Target: a minimum direct gap of 3.1 eV, within 0.3 eV, among 17 crystals with the cubic perovskite structure. Each candidate is calculated in turn using HSE06@PBE in GPAW. Each structure had first been relaxed with PBE.

The mean atomic mass of each candidate is already known and is listed below.

| candidate | mean atomic mass (u) |
|---|---|
| CsSnBr3 | 98 |
| CsNbO3 | 55 |
| LiMgF3 | 18 |
| KNbO3 | 36 |
| RbMgF3 | 33 |
| CsSnI3 | 126 |
| RbSnCl3 | 62 |
| KTaO3 | 54 |
| RbPbBr3 | 106 |
| LiZnF3 | 26 |
| KCaF3 | 27 |
| CsSrI3 | 120 |
| KMgF3 | 24 |
| KCdF3 | 42 |
| CsMgF3 | 43 |
| PbZrO3 | 69 |
| NaTaO3 | 50 |

Earlier results for crystals with the cubic perovskite structure show that those with a higher mean atomic mass mostly have a smaller minimum direct gap, which guides the choice. A first calculation, for KTaO3, gives 4.5 eV. That is too high. The next candidate has a higher mean atomic mass: RbSnCl3 (62 u), which gives 1.4 eV. Drawing a straight line through the last two points gives a mean atomic mass of roughly 58 u. Nearest among the rest is CsNbO3 (55 u), yielding 3.1 eV. At 3.1 eV, CsNbO3 reaches the target of 3.1 eV after three runs.